In this part we want to find the biaxial strain in the (11-20) plane at which the density of states near the Fermi level of NbTe (NiAs type) reaches 0.42 states/eV per atom, within 0.01 states/eV per atom. To answer this we ran calculations with r2SCAN in VASP. The calculations could be done at -1, 0, +1 and +2 % only.

The run at 0 % comes out at 0.44 states/eV per atom. This is too high, and one run cannot tell us which way to go, so we tried +2 % next. It gives 0.52 states/eV per atom. That step made things worse, so we turned around and ran -1 %, which gives 0.42 states/eV per atom. That lies within the tolerance of the target, so no more runs are needed.

The table below lists all the runs described above, in the order in which they were made.

| strain (%) | DOS within 0.2 eV of the Fermi level (states/eV per atom) |
|---|---|
| 0 | 0.44 |
| 2 | 0.52 |
| -1 | 0.42 |